This study identifies, by calculation, the pressure required for the density of GeBi2Te2Se2 (I-4m2) to equal 7.06 g/cm³ within 0.05 g/cm³. All runs use PBE as implemented in VASP 6.6.1. The settings considered here are limited to 0, 2, 4 and 8 GPa.

The first calculation, at 0 GPa, gives 6.74 g/cm³. The present value is too low. Because pressure raises the density, the appropriate next setting is 4 GPa, and this yields 7.30 g/cm³. A linear estimate from the two latest runs gives approximately 2.3 GPa. Running at the nearest available setting, 2 GPa, yields 7.04 g/cm³. The target is reproduced within the tolerance, and the search terminates at this point.